Using GPAW 26.7.0 with GLLB-SC, we screen 11 crystals that contain magnesium one by one for a minimum direct gap of 7.945 eV within 0.200 eV. Structures were relaxed beforehand with PBE.

Already known for all candidates is the mean atomic mass, shown below.

| candidate | structure | mean atomic mass (u) |
|---|---|---|
| MgTe | rock salt | 76 |
| MgCdS2 | R3m | 50 |
| MgCdSe2 | R3m | 74 |
| Mg4Se3S | Pm-3m | 46 |
| BaNa2MgPNO8 | P3 | 27 |
| MgSnAs2 | I-42d | 73 |
| MgZn5O6 | P31m | 37 |
| MgZn2O3 | Imm2 | 34 |
| MgCl2 | rutile | 32 |
| Mg3Zn2Cd3S8 | C2/m | 50 |
| Mg3Se2S | P3m1 | 44 |

Earlier results for crystals that contain magnesium show that a higher mean atomic mass mostly goes with a smaller minimum direct gap, which guides the choice.

1. For MgCdSe2, the first candidate, the minimum direct gap is 2.525 eV.
2. The result falls short of the target. Next is MgZn2O3, with a lower mean atomic mass of 34 u, which yields 3.425 eV.
3. This is too low, so a crystal with a lower mean atomic mass follows: BaNa2MgPNO8 (27 u), giving 7.871 eV.

This is the crystal sought, found after three runs.